Here the pressure is varied until the lattice parameter b of TaVS5 (Pm) lies within 0.010 Å of 4.052 Å. Every run uses PBEsol and the program Quantum ESPRESSO 7.5. The calculations can be carried out only at the following settings: 0, 1.5, 3 and 6 GPa.

The opening run is made at 0 GPa, and it returns 4.146 Å. Our value is too high at this stage. Since pressure usually shortens the lattice parameters, the next setting to try is 1.5 GPa, and it gives 4.084 Å. Since the last step helped without reaching the target, we carry on to 3 GPa and find 4.009 Å. The neighbouring settings 1.5 GPa and 3 GPa give results on either side of the target of 4.052 Å, and neither is within the tolerance. Of the two, 1.5 GPa comes closer, with 4.084 Å. If the result varied linearly between them, the target would be reached at about 2.1 GPa.